**A target density among crystals of space group C2/m**

Which of 13 crystals of space group C2/m has a density of 6.2 g/cm³, within 0.2 g/cm³? We calculate the density for one candidate at a time with PBEsol in CP2K. The mean atomic mass of every candidate is already known and is listed below.

| candidate | mean atomic mass (u) |
|---|---|
| LaLuSe3 | 110.16 |
| LuScTi2O7 | 38.88 |
| Sn5PbS6 | 82.76 |
| Ti4ZnPt | 75.32 |
| TaAs2 | 110.26 |
| LaMn2Ir2As12 | 90.13 |
| Ta2Se5 | 108.11 |
| Lu4ZrSe4O4 | 90.08 |
| ZrTiO4 | 33.85 |
| Lu4HfSe4O4 | 96.79 |
| Re2W5 | 184.52 |
| AlCu | 45.26 |
| Lu4TiSe4O4 | 86.74 |

For crystals of space group C2/m, earlier results link a higher mean atomic mass to a higher density in most cases. The choice of candidates follows this rule.

The first candidate is Lu4HfSe4O4. Its density comes out as 8.8 g/cm³. The value is too high. Ti4ZnPt, with a lower mean atomic mass of 75.32 u, comes next and gives 8.0 g/cm³. This is too high, so the next candidate has a lower mean atomic mass: AlCu, with 45.26 u. It gives 5.4 g/cm³. This search ends after three runs with no match for the target of 6.2 g/cm³. By the search rule, the mean atomic mass of the wanted crystal should lie between 45.26 u and 75.32 u. No candidate left on the list has a mean atomic mass there. The best result so far was that of AlCu, at 5.4 g/cm³.